This section records a search among 14 crystals of space group R-3m for one with a linear thermal expansion coefficient at 300 K of 9.7 ×10⁻⁶/K, within 0.5 ×10⁻⁶/K. Each candidate was calculated in turn with PBEsol in VASP.

The following table shows, for every candidate, the shear modulus known from earlier calculations.

```
candidate	shear modulus (GPa)
Y2ScGaN4	86.2
Sr2BrN	30.1
ScAlIn2N4	116.9
Ba2BrN	18.9
CuPt	89.8
Nb2MoB6	197.1
LuTlSe2	27.7
Zr2HfB6	244.9
LuHf2B6	239.1
Ba2CuIO2	14.7
Bi4Te3	22.8
ZrTiN2	170.2
Bi4S3	18.3
Bi4Se3	20.9
```

For crystals of space group R-3m, earlier results indicate that a higher shear modulus mostly goes with a smaller value of linear thermal expansion coefficient at 300 K, and I chose the candidates with this in mind. My first calculation was for Bi4Te3. The result is 13.2 ×10⁻⁶/K. The result lies above the target, so the next candidate was Y2ScGaN4, with a higher shear modulus of 86.2 GPa. Its result is 10.7 ×10⁻⁶/K. A straight line through the last two results puts the target at a shear modulus of about 111.6 GPa. Of the remaining candidates, ScAlIn2N4 comes closest (116.9 GPa), and it gives 9.8 ×10⁻⁶/K. This meets the target: ScAlIn2N4 gives 9.8 ×10⁻⁶/K, after three runs in all.